Among 13 crystals of three elements, we seek one with a band gap of 5.24 eV to within 0.20 eV, calculating the band gap with HSE06@PBE in GPAW 26.7.0 for one candidate at a time. The calculations employ structures relaxed in advance with PBEsol.

The mean atomic mass, already known for every candidate, is listed below.

```
candidate         mean atomic mass (u)
LiNbO3 (R3m)                        30
MoTe3O12 (Im-3m)                    42
LiNbO3 (R-3)                        30
Cs3AuGe4 (Pmmn)                    111
ZnCd2S3 (P3m1)                      64
In2HgSe4 (I-4)                     107
Zn3WN4 (P2_1)                       55
Sr3CaO4 (Pm-3m)                     46
CaSi6N8 (Imm2)                      21
GaInO3 (R3)                         47
BaSrO2 (P-6m2)                      64
SrMg2Bi2 (P-3m1)                   111
AlB4P5 (Cm)                         23
```

The choice of candidates is guided by the observation, from earlier results for crystals of three elements, that a higher mean atomic mass tends to coincide with a smaller band gap.

LiNbO3 (R-3) is calculated first and gives 5.90 eV. Since the result lies above the target, the next candidate should have a higher mean atomic mass. The choice is Sr3CaO4 (46 u), giving 5.11 eV. The target is reproduced within the tolerance, and this crystal is accordingly selected.